This page follows a search among 12 crystals of space group P6_3mc for a volume per atom of 22.61 Å³, within 0.90 Å³. Each candidate gets its own PET-OMat-S calculation in UPET. Below, each candidate comes with its known mean atomic mass.

```
candidate  mean atomic mass (u)
Si4GeC3                      28
Ba4Br6O                      95
Ga2InN3                      49
Hf2MoC3                      81
Cd4Te3Se                    114
KZnAs                        60
VAlO4                        24
Zn2CdSe3                     80
ZrTiO4                       34
CdZnS2                       60
Ga2InSb3                    103
CuS                          48
```

For crystals of space group P6_3mc, earlier results link a higher mean atomic mass to a larger volume per atom in most cases, and we pick candidates accordingly.

1. Our first calculation, for Zn2CdSe3, yields 25.65 Å³.
2. We need a lower result, so we take CdZnS2, with a lower mean atomic mass of 60 u. The calculation gives 23.09 Å³.

This crystal matches the target of 22.61 Å³, and the search ends.